The goal is a lattice parameter a of 5.442 Å for AgCl (rock salt), with a tolerance of 0.008 Å. We vary the share of Ag replaced by Na and calculate each case with PBEsol in Quantum ESPRESSO. Runs can only be made at 0, 25, 50 and 100 %.

A first calculation at 100 % gives 5.609 Å.

The first setting tried was the outermost one available. The value it produced was too high. Only one direction is left open. The next run uses 25 % and returns 5.472 Å.

Drawing a straight line through the last two results, we expect the target near 9 %. We run at 0 %, the closest setting available, and obtain 5.446 Å.

We are now within the tolerance, and the search is complete.

The following table sums up the runs. They are listed in the same order as they were performed.

```
share replaced (%)  a (Å)
100                 5.609
25                  5.472
0                   5.446
```